Out of 12 crystals that contain lead, we wanted the one whose minimum direct gap is 0.65 eV, give or take 0.10 eV. Each candidate was calculated in turn with LDA, using CP2K.

Here is the volume per atom of each candidate, taken from earlier calculations:

| candidate | structure | volume per atom (Å³) |
|---|---|---|
| HgPb3Se4 | R3m | 33.397 |
| Na4PbO3 | Cc | 16.156 |
| ZnPbSe2 | P3m1 | 28.011 |
| CaTi2PbO6 | P4mm | 11.606 |
| Zn4PbTe4Se | R3m | 28.735 |
| ZrTiPb2O6 | Fm-3m | 12.713 |
| Pb5Te4Se | R-3m | 30.999 |
| Cd4Pb2Se3S3 | P3m1 | 28.564 |
| Pb6Te2Se3S | Pm | 28.223 |
| CaZr2PbO6 | P4/mmm | 13.618 |
| Pb2TeSe | R-3m | 29.465 |
| PbO | Pbcm | 18.192 |

The choice is guided by earlier results for crystals that contain lead: in those, a larger volume per atom mostly came with a smaller minimum direct gap.

Starting with Cd4Pb2Se3S3, the calculated minimum direct gap is 0.93 eV. That is too high, so the next candidate should have a larger volume per atom: Pb5Te4Se, with a volume per atom of 30.999 Å³. It gives 0.46 eV. From a linear estimate based on the last two results, a volume per atom of about 30.015 Å³ is needed. Among the remaining crystals Pb2TeSe, at 29.465 Å³, is nearest to that. It gives 0.29 eV. The rule of thumb did not hold for Pb2TeSe, whose value moved away from the target. The volume per atom is only part of the picture, and the search goes on. Since the value falls short, the next candidate is Zn4PbTe4Se, whose volume per atom of 28.735 Å³ is smaller. The result is 0.57 eV. This crystal is the answer, since its result is within the tolerance of the target.